## Finding the biaxial strain in the (0001) plane that gives GaAlN2 (P3m1) a chosen band gap

HSE06@PBE calculations in GPAW 26.7.0 are used to find the biaxial strain in the (0001) plane at which the band gap of GaAlN2 (P3m1) equals 4.074 eV to within 0.006 eV. The crystal structures used here had been relaxed beforehand with PBEsol. Runs are available at -1, -0.5, 0, +0.5 and +1 % and at no other settings.

A first calculation at 0 % returns 4.092 eV. The result is too high, but a single run says nothing about which way to go. A second run at -1 % gives 4.140 eV. From the last two results, a linear estimate places the target at roughly +0.37 %. The run at +0.5 %, the nearest available setting, yields 4.064 eV. The search ends without a match. The target of 4.074 eV falls between the results of 0 % and +0.5 %, which are adjacent among the available settings, yet neither comes within the tolerance. Of the two, +0.5 % is closer, at 4.064 eV, and linear interpolation puts the target near +0.32 %.